The question here is at which pressure the lattice parameter b of CoNiPd2Ge4 (Pm) reaches 3.33 Å, within 0.01 Å. We answer it with calculations using LDA in the unnamed code. Keep in mind that runs exist for 0, 3, 6, 9 and 12 GPa only.

The first run, at 12 GPa, gives 3.31 Å. Given that the value is too low and that pressure usually shortens the lattice parameters, the appropriate next setting is 9 GPa. It yields 3.33 Å. This is within the tolerance, so the search stops here.